Which biaxial strain in the (0001) plane yields the wanted mean nearest-neighbour distance in Mn2P2Se3S3 (R3)

At what biaxial strain in the (0001) plane does the mean nearest-neighbour distance of Mn2P2Se3S3 (R3) reach 2.205 Å, within 0.001 Å? Calculations with r2SCAN+rVV10 in VASP answer this. Runs are possible only at -0.5, 0, +0.5 and +1 %.

We start at 0 % and get 2.209 Å. The result is too high, and stretching a crystal usually moves its atoms apart. So -0.5 % is the next setting. It yields 2.205 Å. This is within the tolerance. The search ends.